Here is the search for an elastic constant C11 of 351 GPa, within 20 GPa, among 11 crystals of two elements. The elastic constant C11 was calculated for one candidate at a time, with optB88-vdW in SIESTA.

Here are the formation energies of the candidates, as known from previous calculations:

```
candidate             formation energy (eV/atom)
IrPb (P6/mmm)                              0.404
NaCu2 (cubic Laves)                        0.043
SrSi2 (I4/mmm)                            -0.063
SrC2 (I4/mmm)                             -0.196
NiSn (CsCl type)                           0.197
LaIn (CsCl type)                          -0.511
Al3Rh (Cu3Au type)                        -0.484
MoP (WC type)                             -0.618
ZrN (rock salt)                           -2.189
Mg2Sn (antifluorite)                      -0.225
TiN (rock salt)                           -2.191
```

Earlier results for crystals of two elements show that those with a higher formation energy mostly have a lower elastic constant C11, and I used that to guide the choice.

For IrPb, the first candidate, the elastic constant C11 came out as 194 GPa. Since the result is below the target, I picked MoP, whose formation energy is lower, at -0.618 eV/atom. It came out at 324 GPa. Being below the target, this pointed towards a lower formation energy, so I took ZrN next, with a formation energy of -2.189 eV/atom, and got 523 GPa. No luck, I'm sorry to say. The search is done, and whilst the results and the guiding rule suggest a formation energy somewhere from -2.189 eV/atom to -0.618 eV/atom, there isn't an untried candidate within those bounds. Of everything tested, MoP came nearest, at 324 GPa.